Finding a crystal with a given elastic constant C13 among crystals of space group P4/mmm

The task is to find, among 12 crystals of space group P4/mmm, a crystal whose elastic constant C13 is 185 GPa within 7 GPa. We use SevenNet-0 in SevenNet 0.13.0 and calculate one candidate after the other.

Earlier calculations give the formation energy of each candidate, listed in the table below.

```
candidate	formation energy (eV/atom)
Sc3GaN4	-1.50
Ba2HfPbO6	-2.57
Mn2FeCo9	0.00
Sr2RuSnO6	-1.98
BaSnSO2	-1.64
Al2NiRu	-0.73
NiMo	-0.06
DyY2ClO4	-3.28
K2NbBiO6	-1.78
BaTiAl2O6	-2.56
TaCrN2	-0.71
CoRuSi2	-0.49
```

To choose the next candidate, we use a trend seen in earlier results for crystals of space group P4/mmm: those with a higher formation energy mostly have a higher elastic constant C13.

Our first run is for BaTiAl2O6, which gives 114 GPa.

Too low. Next is Sc3GaN4, whose formation energy is higher, at −1.50 eV/atom. Its result is 142 GPa.

The value is too low, so we choose Al2NiRu, which has a higher formation energy of −0.73 eV/atom. The calculation gives 186 GPa.

This is within the tolerance, so this crystal is the one we were looking for.